We search 11 crystals of space group Cm for one with a band gap of 1.3 eV, within 0.1 eV. Each candidate is calculated in turn with SCAN in GPAW. The structures used here come from an earlier relaxation with PBEsol.

Each candidate's mean atomic mass is available in advance, as listed below.

| candidate | mean atomic mass (u) |
|---|---|
| ScAlGaInS6 | 44.88 |
| AlGa2N3 | 34.74 |
| AlGa5N6 | 38.30 |
| Al4GaInN6 | 31.38 |
| ScAlGaIn3N6 | 47.51 |
| AlGaIn2S6 | 51.87 |
| Cd5PbTeSe2S3 | 95.91 |
| AlIn3P4 | 61.92 |
| Si5SnPbC5 | 43.87 |
| Al5InP6 | 36.30 |
| Ge4Se3S5 | 57.31 |

Earlier results for crystals of space group Cm show that those with a higher mean atomic mass mostly have a smaller band gap. This guides the choice of candidates.

The search begins with ScAlGaInS6. Its calculated band gap is 1.8 eV.

This is too high, so we go to a crystal with a higher mean atomic mass: AlGaIn2S6, whose mean atomic mass is 51.87 u. It gives 1.4 eV.

This is the crystal we were after, which ends the search after two runs.